The aim of this part of the work was to locate the biaxial strain in the (001) plane for which the mean nearest-neighbour distance of LaYC2I2 (Cm) equals 2.3230 Å within a tolerance of 0.0007 Å. The calculations were carried out with vdW-DF-cx in SIESTA. Since runs are possible only at 0, +1.2, +2.4 and +3.6 %, the answer is restricted to these values.

We began at 0 %, where the calculation yields 2.3139 Å. It is known that stretching a crystal usually moves its atoms apart. As the current result was too low, this pointed to +1.2 % as the next setting, and the run there gave 2.3185 Å.

The straight line defined by the last two results crosses the target at approximately +2.4 %, so the next run was made at +2.4 %, the nearest available setting. It yields 2.3234 Å. This is close enough to the target of 2.3230 Å to fall within the tolerance, which ended the search.